The aim is to find, among 14 crystals that contain phosphorus, a crystal whose Young's modulus is 181.8 GPa within 8.0 GPa. Each candidate is calculated in turn with PBEsol in the unnamed plane-wave code. Earlier calculations supply the formation energy for all candidates, which are listed here.

| candidate | structure | formation energy (eV/atom) |
|---|---|---|
| Ti3Mo3P4C2 | P-3m1 | -0.6862 |
| GaP | WC type | 0.0677 |
| Al4PN3 | P3m1 | -1.0108 |
| MgSnAsP | I2_12_12_1 | -0.2811 |
| Nb2AsP | P-6m2 | -0.9235 |
| AlP | zinc blende | -0.5792 |
| AlGa3PN3 | P3m1 | -0.5480 |
| Ga7Sb2As2P3 | R3m | -0.2451 |
| GaP | R-3m | -0.2824 |
| ZrZn4As2P2 | P4/mmm | -0.2723 |
| Mn2PtRuP2 | Pmn2_1 | -0.4762 |
| In4AsP3 | P3m1 | -0.1947 |
| GaBP2 | Ima2 | -0.1823 |
| Ga3AsP2 | Imm2 | -0.3738 |

The choice rests on earlier results for crystals that contain phosphorus, in which a higher formation energy mostly comes with a lower Young's modulus. The search starts with Ga7Sb2As2P3, which gives 102.2 GPa. That is too low, so a crystal with a lower formation energy comes next: AlGa3PN3, with -0.5480 eV/atom. It gives 201.2 GPa. Linear estimate from the last two results: a formation energy of about -0.4886 eV/atom. The closest remaining candidate is Mn2PtRuP2, at -0.4762 eV/atom, giving 186.8 GPa. This crystal meets the target within the tolerance, which ends the search.